Calculations with PBE in FLEUR MaX-R8.1 are used to search 15 crystals that contain ruthenium for a degree of spin polarisation near the Fermi level of 90 %, within 3 %. One candidate is calculated at a time.

The mean atomic masses of the candidates are known beforehand and are tabulated below.

| candidate | structure | mean atomic mass (u) |
|---|---|---|
| Co3RuSi3Ge | R3 | 54.3 |
| Ti2MnRu | P4/mmm | 62.9 |
| AlNi6Ru | P4/mmm | 60.0 |
| CoPdRu2 | P4/mmm | 91.9 |
| RuPbSO2 | P4/mmm | 74.5 |
| Fe2RuBiO6 | R3 | 51.8 |
| Co2RhRu | Cm | 80.5 |
| Co3Ru | P-6m2 | 69.5 |
| AlCdCoRu | P4mm | 74.8 |
| CoAg2Ru | Heusler | 93.9 |
| AgRu | WC type | 104.5 |
| Co2RuSi | Heusler | 61.8 |
| Ba2NbRuO6 | Fm-3m | 56.5 |
| Sr2RuSnO6 | I4/m | 49.1 |
| SrRuSO2 | P4/mmm | 50.5 |

The selection relies on a trend seen in earlier results for crystals that contain ruthenium: those with a higher mean atomic mass mostly have a lower degree of spin polarisation near the Fermi level.

1. The first candidate is CoAg2Ru, whose degree of spin polarisation near the Fermi level comes out as 70 %.
2. To raise the result, the next crystal has a lower mean atomic mass: Co2RhRu, at 80.5 u. Its calculation gives 0 %.
3. Against the expected tendency, Co2RhRu gives a result further from the target. The mean atomic mass evidently does not determine the outcome on its own, and the search proceeds. With the result too low, a candidate with a lower mean atomic mass is selected, namely Sr2RuSnO6 at 49.1 u. It yields 100 %.
4. Using a linear estimate from the last two results, the target corresponds to a mean atomic mass of about 52.2 u. Fe2RuBiO6 is closest with 51.8 u, and its calculation yields 90 %.

The crystal sought has thus been found after four runs.